Calculations with MS-PBEl in VASP were used to determine at which biaxial strain in the (11-20) plane the mean nearest-neighbour distance of Ge (P6_3/mmc) came to 2.4767 Å, within 0.0020 Å. Runs were possible at 0, +1.5, +3 and +4.5 % and at no intermediate or further settings.

A first run was made at 0 % and gave 2.4664 Å. At this stage the result was too low. It is known that stretching a crystal usually moves its atoms apart, so the search moved to +3 %. There the value was 2.4875 Å. A linear estimate from the last two runs put the target at about +1.5 %, so the next run was made at the nearest available setting, +1.5 %. It gave 2.4759 Å. The search was therefore finished, having reached 2.4767 Å within the tolerance.